Which biaxial strain in the (001) plane gives HfN (rock salt) a Fermi velocity of 11.038 ×10⁵ m/s? The tolerance is 0.020 ×10⁵ m/s. Runs with PBE in FLEUR MaX-R8.1 settle this. The structures used here come from an earlier relaxation with r2SCAN. Runs are available only at the following settings: -3, -1.5, 0, +1.5 and +3 %.

At 0 % the result is 10.925 ×10⁵ m/s. The value is too low. One run gives no direction. The second run, at -3 %, yields 11.089 ×10⁵ m/s. A straight line through the last two runs reaches the target at about -2.1 %. The nearest available setting is -1.5 %. It gives 11.039 ×10⁵ m/s. This lies within the tolerance, and the search ends.